# Looking for a target bulk modulus among crystals of space group I4/mmm

Which of these 8 crystals of space group I4/mmm has a bulk modulus of 493.9 GPa, within 9.0 GPa? We'll check them one by one, using GFN1-xTB in tblite 0.8.0. The table below shows the volume per atom for each candidate. We have these from earlier calculations.

```
candidate  volume per atom (Å³)
TaW6                      16.77
C                          5.86
Cu3AuCl4                  18.16
ZnPb4Se5                  25.53
CdPb4Se5                  25.94
Cu5Cl4F                   16.92
TaNb6                     18.74
Nb7V                      17.66
```

For crystals of space group I4/mmm, a larger volume per atom mostly goes with a lower bulk modulus. That is what earlier results show. So it guides our choice.

We start with Cu5Cl4F. Its bulk modulus comes out at 70.9 GPa. That's below the target. We go for a smaller volume per atom: C, with 5.86 Å³. Result: 493.1 GPa. That matches 493.9 GPa. This is the one. It took two runs.